A wanted strain normal to the plane for Ta2NbW3 (Cmmm) by adjusting the biaxial strain in the (001) plane

The question is which biaxial strain in the (001) plane gives Ta2NbW3 (Cmmm) a strain normal to the plane of 2.3 %, with a tolerance of 0.2 %. PBEsol calculations in VASP settle it. Runs are restricted to -2, -1, +1 and +2 %, and the search is confined to these settings.

The first run, at -1 %, gives 1.2 %.

It is known that a crystal that is stretched in a plane usually gets thinner across it. Because the current value is too low, the next run used -2 % and obtained 2.3 %. This is within the tolerance. The search is complete after two runs.